### GaIn2Sb2As (Imm2): finding the strain along [010] under uniaxial stress that gives the wanted volume per atom

Using PBE in SIESTA 5.4.2, I searched for the strain along [010] under uniaxial stress at which GaIn2Sb2As (Imm2) has a volume per atom of 32.735 Å³, to within 0.020 Å³. The available runs cover 0, +0.75, +1.5 and +2.25 % and nothing in between.

I start at 0 % and get 32.387 Å³. At this point the value was too low, and it is known that stretching a crystal usually gives it more volume. Following that, I tried +0.75 %, which gave 32.506 Å³. A linear estimate gives about +2.19 %. The nearest available setting is +2.25 %, and there the value is 32.736 Å³. That is close enough, so no further runs were needed.